This section searches 9 crystals of space group I-42d for one with a density of 5.10 g/cm³, to within 0.07 g/cm³. Candidates are calculated one at a time with MS1 in VASP.

The following table gives the mean atomic mass of each candidate, which is known beforehand.

```json
[
  {"candidate": "MgGeAs2", "mean atomic mass (u)": 61.7},
  {"candidate": "CdSiAs2", "mean atomic mass (u)": 72.6},
  {"candidate": "GaAuTe2", "mean atomic mass (u)": 130.5},
  {"candidate": "SiSnAs2", "mean atomic mass (u)": 74.2},
  {"candidate": "GePbP2", "mean atomic mass (u)": 85.4},
  {"candidate": "SiPbP2", "mean atomic mass (u)": 74.3},
  {"candidate": "BeGeN2", "mean atomic mass (u)": 27.4},
  {"candidate": "MgGeP2", "mean atomic mass (u)": 39.7},
  {"candidate": "MgGeN2", "mean atomic mass (u)": 31.2}
]
```

The choice was guided by a trend seen in earlier results for crystals of space group I-42d, namely that a higher mean atomic mass mostly comes with a higher density.

1. The first candidate is MgGeP2, and its density comes out as 2.98 g/cm³.
2. With the result too low, GePbP2 is chosen next for its higher mean atomic mass of 85.4 u. It gives 5.90 g/cm³.
3. By a linear estimate from the last two runs, the target lies at a mean atomic mass of about 72.9 u. The calculation for the nearest remaining candidate, CdSiAs2 with 72.6 u, gives 5.01 g/cm³.
4. The last two results define a straight line that reaches the target at a mean atomic mass of about 73.9 u. Of the candidates not yet calculated, SiSnAs2 (74.2 u) is closest, and its result is 5.12 g/cm³.

This crystal therefore meets the target of 5.10 g/cm³, and no further candidates need to be examined.